Target: a uniaxial stress of -3.0 GPa for W2MoO9 (Cmmm), to within 0.7 GPa. Variable: strain along [100] under uniaxial stress. Calculations: PET-OMat-S, UPET 0.3.1. Calculations are available only at -2, -1, +1 and +2 %.

An initial calculation at +2 % gives 6.5 GPa. The result is too high. The next setting, +1 %, was taken on the side indicated by the fact that more stretching needs more tensile stress. It gave 3.3 GPa. A straight line through the last two runs reaches the target at about -1.0 %. The nearest available setting is -1 %, which gives -3.4 GPa. This satisfies the tolerance for the target value -3.0 GPa, and the search ends after three runs.

Below, each run described above appears in the order it was made.

| strain (%) | uniaxial stress (GPa) |
|---|---|
| 2 | 6.5 |
| 1 | 3.3 |
| -1 | -3.4 |